# Selecting from crystals of space group Pmma by formation energy

This search asks which of 11 crystals of space group Pmma has a formation energy of -0.1106 eV/atom, within 0.0200 eV/atom. We calculate the formation energy with LDA in Quantum ESPRESSO 7.5, one candidate at a time.

From earlier calculations, the volume per atom of every candidate is known:

| candidate | volume per atom (Å³) |
|---|---|
| HfTaSi4 | 15.0 |
| TiTaSi4 | 14.0 |
| HfTi3Si4 | 14.4 |
| ZrHfTa2W2 | 18.3 |
| ZrHfV2W2 | 16.5 |
| MgCd | 19.6 |
| ZrTiPb2 | 21.4 |
| HfTa3Si4 | 15.4 |
| ZrHfNb2W2 | 18.2 |
| SiSn | 26.0 |
| ZrTaNb2W2 | 17.8 |

Earlier results for crystals of space group Pmma show that those with a larger volume per atom mostly have a higher formation energy. This guides the choice among the candidates. We start with HfTaSi4, whose formation energy comes out as -0.4949 eV/atom. Since the value is too low, we move to a larger volume per atom and calculate ZrTiPb2 (21.4 Å³), which yields -0.1091 eV/atom. This is the crystal the search looks for, so the search stops.